Searching crystals that contain copper for a given Debye temperature

Task: among 13 crystals that contain copper, find one with a Debye temperature of 237.46 K, within 10.00 K. The Debye temperature is calculated one candidate at a time with PBEsol in the unnamed plane-wave code. The mean atomic mass is already known for every candidate:

\begin{tabular}{lrr}
\hline
candidate & structure & mean atomic mass (u) \\
\hline
Al2Ni3Cu3 & P-4m2 & 52.59 \\
Nb2CuSi2 & Immm & 61.11 \\
Al3Cu & P4/mmm & 36.12 \\
CuAgSn & R-3m & 96.71 \\
TiCuRu2 & P4/mmm & 78.39 \\
Ta2CuW & P4/mmm & 152.32 \\
BaCuTe2 & P4/nmm & 114.02 \\
TaCu & CsCl type & 122.25 \\
AlNiCuIr & Pmmm & 85.36 \\
ZnCu2SiSe4 & I-4 & 67.06 \\
Ga2Cu2Se3S & C2 & 66.94 \\
ZrCu2Si2 & I4/mmm & 54.90 \\
CdCu3SiSnO8 & R3m & 41.27 \\
\hline
\end{tabular}

The choice rests on earlier results for crystals that contain copper. There, the Debye temperature is mostly lower where the mean atomic mass is higher. To begin, ZnCu2SiSe4 was calculated. It gives 291.15 K. Too high. A crystal with a higher mean atomic mass comes next: AlNiCuIr, at 85.36 u. It gives 388.21 K. Against the tendency, AlNiCuIr landed further from the target. Clearly mean atomic mass alone does not decide. To bring the value down, the next candidate has a higher mean atomic mass: TaCu (122.25 u). It returns 240.61 K. This is the crystal that was looked for.